Determination of the pressure that yields a target lattice parameter a in CdS (wurtzite)

This section determines the pressure at which the lattice parameter a of CdS (wurtzite) equals 4.09 Å to within 0.01 Å, using PET-MAD-S 1.6 calculations in UPET 0.3.1. The set of settings at which runs are possible is limited to 0, 1, 2, 3 and 4 GPa.

At 2 GPa, the first calculation yields 4.13 Å. The current value is too high. It is known that pressure usually shortens the lattice parameters. The search therefore moves to 3 GPa, which yields 4.11 Å. A linear estimate from the last two runs gives about 4.0 GPa. Since 4 GPa is the nearest available setting, it is used next, yielding 4.09 Å. The result is within the tolerance, so the search is complete after three runs.